Finding the biaxial strain in the (001) plane that gives BaO (rock salt) the birefringence I want

The question is at which biaxial strain in the (001) plane the birefringence of BaO (rock salt) reaches 0.007, within 0.003, and LDA calculations in Quantum ESPRESSO are used to find it. The choice is restricted to -2.4, -1.2, 0, +1.2 and +2.4 %, since those are the only settings at which runs can be made.

A first calculation at +1.2 % comes out at 0.013. The result lies above the target, and a second run at -1.2 % is needed to see which way the value moves. It comes out at -0.014.

Since the target falls between the values at -1.2 % and +1.2 %, 0 % was chosen as the next point, which yields 0.000. Both 0 % and +1.2 % were run, and the target of 0.007 sits between their results, but neither is close enough to count. Of the two, +1.2 % is closer at 0.013. Drawing a straight line between the two results gives an estimate of about +0.6 %.